## Matching a wanted defect formation energy within a set of sulfur vacancies

Among 9 sulfur vacancies, we look for one with a defect formation energy of 3.737 eV, to within 0.090 eV. Each candidate is calculated in turn with PET-OMAD-S+D3(BJ), using UPET.

For each candidate the maximum shift of a host atom is known from earlier calculations, and the values are as follows.

| candidate | crystal structure | defect | max. shift of a host atom (Å) |
|---|---|---|---|
| AlGa2InS6 | R3 | S vacancy (site 2 of 2), cell of 29 atoms | 1.1 |
| WMoS4 | P-6m2 | S vacancy (next to 3 W), cell of 23 atoms | 0.0 |
| W3MoSe2S6 | Cm | S vacancy (site 5 of 6), cell of 35 atoms | 0.1 |
| WSeS | – | S vacancy, sheet, cell of 35 atoms | 0.1 |
| GeSnSeS3 | C2/m | S vacancy (next to 2 Ge and 1 Sn), cell of 23 atoms | 0.7 |
| Sb4Te3S3 | R3m | S vacancy (site 2 of 3), cell of 29 atoms | 0.2 |
| W2Se3S | P3m1 | S vacancy, cell of 23 atoms | 0.0 |
| Zn3CdSe2S2 | Cm | S vacancy (next to 3 Cd and 1 Zn), +2.4% biaxial strain in the (11-20) plane, cell of 31 atoms | 0.5 |
| W2Mo2Se5S3 | Pm | S vacancy (site 1 of 3), cell of 23 atoms | 0.1 |

Among sulfur vacancies, a larger maximum shift of a host atom has mostly gone with a lower defect formation energy in earlier results. We use this to decide which candidate to try.

The search begins with the S vacancy in GeSnSeS3, whose defect formation energy turns out to be 1.689 eV. The result falls short of the target. Next comes the S vacancy in WMoS4, with a smaller maximum shift of a host atom of 0.0 Å, and it gives 3.712 eV. So this is the crystal in question, and no further candidates need to be checked.